# Selection by minimum direct gap among crystals that contain selenium

Of 12 crystals that contain selenium, the one whose minimum direct gap equals 1.091 eV to within 0.100 eV is to be identified. Calculations are done singly, with HSEsol using VASP. All calculations start from geometries relaxed with PBEsol.

For all candidates, the mean atomic mass is available in advance. The values are as follows.

```
candidate,structure,mean atomic mass (u)
Cd3HgSe4,P-43m,106.71
CdHgTeSe,R3m,129.89
Cd5TeSe2S2,I-4m2,91.17
LiCoSeO,R3m,40.21
CsKSe,half-Heusler,83.66
ScGeSe2I,I-4m2,80.49
ZrHf2TiSe8,I-42m,93.99
HfSnSe2S2,C2,86.54
MgZn5Se3S3,Pm,57.02
SnPbTeSe,R3m,133.12
ZrHfSe2S2,C2,81.96
Cd3Te2Se,P3m1,111.90
```

Previous results for crystals that contain selenium point to an opposing tendency, namely that a higher mean atomic mass mostly accompanies a smaller minimum direct gap. This informs the choice. The first calculation, for CsKSe, yielded 3.188 eV. The value lies above the target. The next calculation was for SnPbTeSe, which has a higher mean atomic mass (133.12 u), and the result was 0.258 eV. Drawing a straight line through the previous two results pointed to a mean atomic mass of about 119.06 u. Among those left, Cd3Te2Se (111.90 u) was closest. Its result was 1.005 eV. This identifies the crystal in question, and no further candidates were examined.